Finding the thickness of a hydrogen-capped film with (001) faces that gives Si (diamond) a chosen ionisation energy

At which thickness of a hydrogen-capped film with (001) faces does the ionisation energy of Si (diamond) reach 4.981 eV, within 0.030 eV? We answer this with calculations using PBE in Quantum ESPRESSO 7.5. The calculations can be done only at 4.1, 6.8, 9.6 and 12.3 Å.

We begin with 6.8 Å. This gives 5.309 eV. We are above the target. With one run, the trend is unknown. The next run is at 4.1 Å and gives 5.673 eV.

The result drifted from the target. So we turn around and run at 12.3 Å. It gives 4.996 eV. This result matches 4.981 eV within the tolerance. So the search is complete.